Goal: find the pressure at which HfSi2GeO8 (Imm2) has a minimum direct gap of 4.96 eV (±0.03 eV). All runs used HSE06@PBE in GPAW. Geometries come from an earlier relaxation with PBEsol. Runs are only available at 0, 5, 10 and 20 GPa.

First run at 0 GPa, result 4.57 eV.

Since the starting run used an extreme setting and fell short, everything left lies on one side of it. 10 GPa is next and gives 4.94 eV.

That is close enough, so the search stops after two runs.